**Which of the crystals of space group C2/m that contain nitrogen has the wanted effective electron mass**

Goal: an effective electron mass of 0.43 mₑ, within 0.01 mₑ. Candidates: 12 crystals of space group C2/m that contain nitrogen. Method: LDA in CP2K 2026.2, one candidate per run. All structures had been relaxed with PBEsol first. That is a different method from the one used here. Each candidate has a known minimum direct gap from earlier calculations. See the table.

| candidate | minimum direct gap (eV) |
|---|---|
| Sc4GaInN6 | 1.46 |
| Sc3In2N5 | 1.40 |
| YSc2Al3N6 | 1.67 |
| YSc3Al2N6 | 0.35 |
| Sc3Al2InN6 | 0.72 |
| Y2Sc2InN5 | 1.18 |
| Sc4AlInN6 | 1.57 |
| ScInN2 | 1.37 |
| Sc2GaN3 | 1.04 |
| Sc2InN3 | 1.22 |
| Sc2Al2InN5 | 1.91 |
| Y5InN6 | 1.02 |

The rule for crystals of space group C2/m that contain nitrogen is simple. A larger minimum direct gap mostly comes with a larger effective electron mass. So minimum direct gap guides the search.

The calculation for Sc3Al2InN6 comes first. It gives an effective electron mass of 0.25 mₑ.

The value is too low. A larger minimum direct gap should help, so we try Sc3In2N5 (1.40 eV). It gives 0.47 mₑ.

From the last two results, a straight line points to a minimum direct gap near 1.28 eV. Sc2InN3 is nearest among the rest, at 1.22 eV. It gives 0.40 mₑ.

A straight line through the last two results puts the target at a minimum direct gap of about 1.30 eV. Of those left, ScInN2 comes nearest, with 1.37 eV. It gives 0.43 mₑ.

The result meets 0.43 mₑ. This is the crystal we sought, found after four runs.